For ZnNiSn8 (C222), the biaxial strain in the (100) plane was varied to bring the mean nearest-neighbour distance to 2.764 Å, within 0.001 Å. Each run was a PBE calculation in the unnamed code. Runs were possible only at the settings -0.75, 0, +0.75 and +1.5 %, so the calculations were limited to these values.

The first run, at 0 %, gave 2.758 Å. At this point the value was too low. From physics, stretching a crystal usually moves its atoms apart. Following this, +1.5 % was run next and gave 2.769 Å. A linear estimate from the last two runs put the target at about +0.82 %. The closest setting available was +0.75 %, and the run there gave 2.764 Å. This met the target of 2.764 Å within the tolerance, so the search was complete.